**A wanted volume per atom among crystals that contain selenium**

The search covers 12 crystals that contain selenium and looks for a volume per atom of 13.8 Å³ ± 0.6 Å³. Each candidate gets its own PBE calculation in VASP 6.6.1.

The mean atomic mass of each candidate, known beforehand, appears below.

```json
[
  {"candidate": "MgZn2TeSe2", "structure": "Cmmm", "mean atomic mass (u)": 73.4},
  {"candidate": "H2Se", "structure": "rutile", "mean atomic mass (u)": 27.0},
  {"candidate": "ZnCd2Se2S", "structure": "P6/mmm", "mean atomic mass (u)": 80.0},
  {"candidate": "NaSe3", "structure": "R-3m", "mean atomic mass (u)": 65.0},
  {"candidate": "ZrNbSe3", "structure": "P-6m2", "mean atomic mass (u)": 84.2},
  {"candidate": "MgCd2TeSe2", "structure": "P4/mmm", "mean atomic mass (u)": 89.1},
  {"candidate": "ZrPd2Se5", "structure": "Cmcm", "mean atomic mass (u)": 87.4},
  {"candidate": "CaTi3Se4", "structure": "P-43m", "mean atomic mass (u)": 62.4},
  {"candidate": "ZnBe3Se4", "structure": "Amm2", "mean atomic mass (u)": 51.0},
  {"candidate": "In3Se2", "structure": "R-3c", "mean atomic mass (u)": 100.5},
  {"candidate": "CsRuSe3", "structure": "cubic perovskite", "mean atomic mass (u)": 94.2},
  {"candidate": "TiSeS3", "structure": "cubic perovskite", "mean atomic mass (u)": 44.6}
]
```

The choice follows a trend seen in earlier results for crystals that contain selenium. Those with a higher mean atomic mass mostly have a larger volume per atom.

1. The candidate In3Se2 goes first and gives 32.9 Å³.
2. The result exceeds the target. We move to a lower mean atomic mass and pick H2Se (27.0 u), which gives 14.1 Å³.

That is within the tolerance, so this crystal is the one sought. The search stops here.